To find the pressure that brings the density of Au2SiP2 (Cmcm) to 8.11 g/cm³ (tolerance 0.03 g/cm³), we ran a series of PBE calculations in the unnamed plane-wave code. Only the settings 0, 1.5, 3 and 4.5 GPa are accessible in the present set of runs.

Our initial setting of 0 GPa gives 8.03 g/cm³. At this stage the result was too low. It is known that pressure raises the density, so 3 GPa was chosen next, giving 8.31 g/cm³.

At 1.5 GPa, the setting closest to the linear estimate of 0.9 GPa, the result is 8.17 g/cm³. No setting reached the target of 8.11 g/cm³. The neighbouring settings 0 GPa and 1.5 GPa bracket it, but neither result lies within the tolerance. The closest is 1.5 GPa, with 8.17 g/cm³, and linear interpolation between the two results places the target at about 0.9 GPa.